The density of GaP (zinc blende) depends on the strain along [111] under uniaxial stress. Using LDA in GPAW, we search for the setting that brings it to 4.22 g/cm³, within 0.01 g/cm³. The setup permits calculations at -2, -1, 0, +1 and +2 %, and no other values can be chosen.

The run at 0 % serves as a starting point and gives 4.17 g/cm³.

It is known that stretching a crystal usually lowers its density. With the present value too low, the search therefore continues with -2 %, and the result is 4.22 g/cm³.

The result falls within the tolerance, and the search stops after two runs.